Here we have 13 films that contain silicon, and we want the one whose work function is 4.770 eV, give or take 0.040 eV. The work function of each candidate gets calculated with PBE in GPAW, one after the other. We can write down the mean nearest-neighbour distance for each candidate, since earlier calculations already give it:

| candidate | crystal structure | film | mean nearest-neighbour distance (Å) |
|---|---|---|---|
| WMoSi4(110) | P4/mmm | 9.1 Å | 2.5446 |
| NbWSi4(010) | – | 12 Å, Si at the surface | 2.5759 |
| ZrTiMo2Si4(100) | – | 8 Å, Zr at the surface | 2.4690 |
| TiTaSi2(100) | Immm | 7.1 Å | 2.5732 |
| Ni2SiGe(100) | Pmn2_1 | 8.5 Å | 2.2952 |
| Ta2V3Si(10-10) | P6_3/mmc | 4.3 Å | 2.4906 |
| ZnCo3Si5(11-20) | P3m1 | 7.6 Å | 2.2926 |
| PdSi(001) | P4/nmm | 15.1 Å | 2.4678 |
| Ti2MoSi6(001) | C222 | 19.6 Å | 2.5598 |
| WSiGe(010) | Cmmm | 12.1 Å | 2.6042 |
| Si2GeC(11-20) | R3m | 5.1 Å | 2.0080 |
| CaLi2Si(110) | P4/mmm | 7.5 Å | 2.7612 |
| Ti2GaSi(010) | Pmc2_1 | 10.2 Å | 2.5581 |

We can lean on earlier results here. For films that contain silicon, a larger mean nearest-neighbour distance mostly comes with a smaller work function.

The search opens with PdSi(001), with a work function of 4.212 eV. The result lies below the target. The next candidate therefore has a smaller mean nearest-neighbour distance, namely ZnCo3Si5(11-20) at 2.2926 Å, and gives 4.618 eV. This undershoots. The search turns to Si2GeC(11-20), whose mean nearest-neighbour distance is smaller at 2.0080 Å. The result is 4.784 eV. That matches 4.770 eV, so the search ends here after three runs.